Screening crystals that contain beryllium for a chosen band gap

We have 12 crystals that contain beryllium, and we want the one whose band gap comes to 8.05 eV, give or take 0.20 eV. Each candidate gets its own PBEsol calculation in VASP 6.6.1. We start from what earlier calculations tell us about the mean nearest-neighbour distance of each candidate:

| candidate | mean nearest-neighbour distance (Å) |
|---|---|
| Be2GaCuS4 (I-42m) | 2.16 |
| Na2BeSiO4 (Pc) | 1.81 |
| BeGeP2 (I-42d) | 2.20 |
| BeS2 (Cccm) | 2.08 |
| MgBe3 (P-6m2) | 2.34 |
| ZnBe3Se2S2 (R3m) | 2.16 |
| BeF2 (P6_222) | 1.55 |
| BeSnS2 (P-4m2) | 2.28 |
| Zn4Be2Te3Se3 (Cm) | 2.39 |
| BeHgS2 (R3m) | 2.19 |
| BeCd2Te2Se (I-4m2) | 2.56 |
| BeCd3Se4 (P-43m) | 2.40 |

Among crystals that contain beryllium, earlier results show that a larger mean nearest-neighbour distance mostly comes with a smaller band gap. This guides which candidate we try next.

The first candidate is BeS2, which gives 1.09 eV.

As the result falls short of the target, BeF2, with a smaller mean nearest-neighbour distance of 1.55 Å, is calculated next and gives 8.12 eV.

This is the crystal we were looking for, so the search ends here.